## Tuning the maximum atomic spin moment of TiVO4 (I4_1md) by strain along [100] under uniaxial stress

Using GPAW 26.7.0 and r2SCAN, a series of runs was performed on TiVO4 (I4_1md) to locate the strain along [100] under uniaxial stress at which its maximum atomic spin moment equals 1.149 μB within 0.007 μB. The available settings are limited to -1, 0, +1 and +2 %.

The value obtained at 0 %, the starting point, is 1.035 μB.
As the value falls short of the target and the direction is not yet known, the next run is placed at +2 %. It gives 1.151 μB.
This meets the target: at +2 % the value is 1.151 μB.
By interpolation between the calculated points, the value 1.149 μB corresponds to approximately +1.97 %.